In this example we had 13 crystals of three elements and wanted to find one with a minimum direct gap of 0.90 eV, within 0.10 eV. We calculated the minimum direct gap with revPBE in FLEUR, one candidate at a time. We did not relax the structures in this step. They had already been relaxed with PBEsol. For every candidate, the mean atomic mass was known in advance. It is given in the table below.

| candidate | structure | mean atomic mass (u) |
|---|---|---|
| Si2SnC3 | I-4m2 | 35.15 |
| Al4Sb3As | I-42m | 68.52 |
| Cd2SeS | P3m1 | 83.96 |
| InAlN2 | R-3m | 42.45 |
| Mg3ZnO4 | Pm-3m | 25.29 |
| Mg4TiN4 | P-43m | 22.35 |
| CsPbBr3 | cubic perovskite | 115.96 |
| LiAgS2 | Pnnm | 44.73 |
| LaScO3 | P6_3/mmc | 46.37 |
| HgZnTe2 | P-4m2 | 130.29 |
| BaTiO3 | R3m | 46.64 |
| Mg3ZnO4 | Cmmm | 25.29 |
| Cu4SO | P-43m | 50.37 |

Among crystals of three elements, a higher mean atomic mass had mostly gone together with a smaller minimum direct gap in earlier results. This pattern helped us decide which candidate to try.

1. As the first candidate we took Mg3ZnO4 (Pm-3m). The result was 3.52 eV.
2. Since the value was too high, the next candidate needed a higher mean atomic mass. We took Cd2SeS (83.96 u), which gave 0.94 eV.

Its result fell within the tolerance of the target, and we ended the search after two runs.